Which of 13 point defects in crystals that contain copper has a change in volume per atom of 2.1 %, within 0.1 %? The candidates were calculated one at a time with PET-MAD-S 1.6+D3(BJ) in UPET to answer this. Previous calculations supply the distance to the site's neighbours for all candidates, listed in the table that follows.

| candidate | crystal structure | defect | mean distance to neighbours (Å) |
|---|---|---|---|
| In3CuP2Te2 | P-4m2 | Ge-doped, cell of 32 atoms | 2.5573 |
| GaCuSe2 | I-42d | Au-doped, cell of 40 atoms | 2.5632 |
| Cu2HgGeS4 | I-42m | Zn-doped, cell of 32 atoms | 2.3786 |
| InCuGeS4 | I-4 | Pb-doped, cell of 35 atoms | 2.7505 |
| LiCu3I4 | P-43m | Se-doped, cell of 32 atoms | 2.3364 |
| CdCu2GeS4 | Pmn2_1 | Ag-doped, cell of 32 atoms | 2.5193 |
| CuInS2 | I-42d | As-doped, cell of 32 atoms | 2.4421 |
| GaCuTe2 | I-42d | Ag-doped, cell of 40 atoms | 2.7280 |
| ZnCu2GeSe2S2 | Pmn2_1 | 25% I | 2.7588 |
| InCuTe2 | I-42d | Zn-doped, cell of 32 atoms | 2.6462 |
| CuAuO | Cmme | Hg-doped, cell of 24 atoms | 2.4517 |
| CuBiSCl2 | Cmcm | 16.7% Zn | 2.3434 |
| CdCu2SnSe4 | I-42m | As-doped, cell of 32 atoms | 2.4496 |

Since earlier results for point defects in crystals that contain copper mostly pair a larger distance to the site's neighbours with a larger change in volume per atom, candidates were chosen with this in mind.

Starting with Ge-doped In3CuP2Te2, the calculation yields 0.7 %. Being too low, the result leads to Zn-doped InCuTe2, a candidate with a larger distance to the site's neighbours of 2.6462 Å. Its calculation gives 1.0 %. The value is too low, which points to a crystal with a larger distance to the site's neighbours, and Ag-doped GaCuTe2, whose distance to the site's neighbours is 2.7280 Å, yields 1.2 %. Since the result lies below the target, the next candidate has a larger distance to the site's neighbours. It is ZnCu2GeSe2S2 with 25% I, at 2.7588 Å, and it gives 7.0 %. A linear estimate based on the last two results suggests a distance to the site's neighbours of about 2.7328 Å. The nearest remaining candidate is Pb-doped InCuGeS4, at 2.7505 Å, with a result of 2.0 %. That matches 2.1 % within the tolerance, so this crystal is the one being looked for.